We determine the biaxial strain in the (100) plane at which the minimum direct gap of Ba2ZrTiO6 (Amm2) reaches 4.874 eV to within 0.020 eV, using HSEsol calculations performed with the unnamed code. The crystal structures entering these calculations had been optimized with PBE. The set of settings at which runs were possible comprises -2, -1, 0, +1 and +2 % and no others.

The first run, at 0 %, gives 4.652 eV. Because the value is too low and one run alone does not reveal which way to proceed, a second calculation at −1 % is carried out. It returns 4.557 eV. From a linear estimate through the last two points, the target is expected near +2.3 %. We therefore run at +2 %, the closest available setting, and obtain 4.877 eV. This value lies within the tolerance, and the search therefore ends after three runs.

For reference, the complete sequence of runs is given in the following table.

```
strain (%),minimum direct gap (eV)
0,4.652
-1,4.557
2,4.877
```